Let me now determine at which isotropic strain the volume per atom of CdGa2Te4 (I-4) equals 28.61 Å³ to within 0.10 Å³. I calculate it with PBEsol, running the unnamed code. For this question I work with the settings -3, -2.25, -1.5, -0.75 and 0 % only, because those are the ones at which a run can be done.

To start, I take 0 % and get 31.38 Å³. The current result is too high. I use the fact that a stretched lattice has more volume per atom, so -1.5 % is the natural next step. It gives 29.99 Å³.

The linear estimate from the last two runs is about -2.99 %. The nearest setting I can use is -3 %, and there I obtain 28.64 Å³. That is within the tolerance, so I stop here.